### A target minimum direct gap among crystals of space group C2

Which of 12 crystals of space group C2 has a minimum direct gap of 2.4 eV, to within 0.2 eV? We calculate the minimum direct gap with PBE in GPAW 26.7.0, one candidate at a time.

The formation energy of each candidate is known from earlier calculations and is listed below.

```
candidate   formation energy (eV/atom)
HfSi2O6                        -2.8665
YInSi2O7                       -2.6822
TiSi2O6                        -2.7862
TiSi3O8                        -2.7572
Pb6Te3Se2S                     -0.4574
ZrSi2O6                        -2.8798
Ge3Sn3N8                        0.2346
SiSn2CO8                       -1.5756
HfCdSi2O7                      -2.6272
LaYTa2O8                       -3.2177
GaHgTeSe                       -0.2155
TeSe                           -0.0209
```

Earlier results for crystals of space group C2 show that those with a higher formation energy mostly have a smaller minimum direct gap. This guides the choice of the next candidate.

We start with LaYTa2O8, whose minimum direct gap comes out as 4.1 eV.

That is too high, so next we take a crystal with a higher formation energy: SiSn2CO8, whose formation energy is -1.5756 eV/atom. It gives 2.5 eV.

That matches 2.4 eV within the tolerance, so this crystal is the one sought, found after two runs.